Thickness of a film with (11-20) faces as a control parameter for the mean nearest-neighbour distance of CoPdO2 (R-3m)

The question addressed here is the thickness of a film with (11-20) faces needed for the mean nearest-neighbour distance of CoPdO2 (R-3m) to reach 1.9016 Å within 0.0010 Å. It is answered by PBE calculations run in VASP. Calculations are available only at 4.3, 5.7, 7.2 and 8.6 Å.

A first calculation at 4.3 Å yields 1.8792 Å. A value that is too low at the extreme setting of the range leaves only one direction open. The search continued with 5.7 Å and obtained 1.8902 Å. The direction was right, but the step fell short, so the search proceeds to 8.6 Å. The result is 1.9064 Å. With the target bracketed by 5.7 Å and 8.6 Å, the next calculation uses 7.2 Å, yielding 1.9015 Å. The result is close enough to 1.9016 Å to lie within the tolerance, so the search stops here.